### Screening crystals of space group Amm2 for a given net spin moment per atom

Which of these 8 crystals of space group Amm2 comes to a net spin moment per atom of 0.33 μB, within 0.03 μB? Each is calculated in turn with PBEsol using the unnamed code. Earlier calculations give the density of states near the Fermi level of each candidate:

| candidate | DOS within 0.2 eV of the Fermi level (states/eV per atom) |
|---|---|
| Ta2Cr3CN4 | 0.451 |
| Fe3NiSi2 | 0.804 |
| Co3PtSi4 | 0.589 |
| VWO5 | 0.389 |
| Y2AlFe2Sb | 1.015 |
| Y2V2AlSb | 1.075 |
| Mn5FeSn2 | 0.801 |
| LaDyNi2C4 | 1.000 |

Among crystals of space group Amm2, a higher density of states near the Fermi level has mostly gone with a larger net spin moment per atom in earlier results, and the search uses this. We begin with Ta2Cr3CN4. Its net spin moment per atom comes out as 0.04 μB. This is too low, so a crystal with a higher density of states near the Fermi level is next: Co3PtSi4, with 0.589 states/eV per atom. It gives 0.16 μB. The last two results, joined by a straight line, reach the target at a density of states near the Fermi level of about 0.784 states/eV per atom. Next comes Mn5FeSn2, the closest left at 0.801 states/eV per atom, which gives 1.21 μB. No crystal meeting the condition was found in three runs. Taken together with the guiding rule, the results narrow the wanted density of states near the Fermi level to the interval between 0.589 states/eV per atom and 0.801 states/eV per atom. The untried candidates all lie outside it, so the search ends. The closest value obtained was 0.16 μB, for Co3PtSi4.